# Mean nearest-neighbour distance of MgSn5O6 (P4mm) as a function of pressure

For MgSn5O6 (P4mm), the pressure is varied until the mean nearest-neighbour distance lies within 0.0020 Å of 2.1301 Å. The mean nearest-neighbour distance at each setting is calculated with r2SCAN+D3(BJ) in VASP 6.6.1. Runs are available only at 0, 2, 4, 6 and 8 GPa.

Run 1 at 0 GPa: 2.1538 Å. The current value is too high, and pressure usually brings the atoms closer together. This points to 4 GPa as the next setting. It gives 2.1365 Å. A linear estimate from the last two runs puts the target near 5.5 GPa. The closest setting available is 6 GPa, and it yields 2.1297 Å. With 2.1297 Å at 6 GPa, the target of 2.1301 Å is reached after three runs.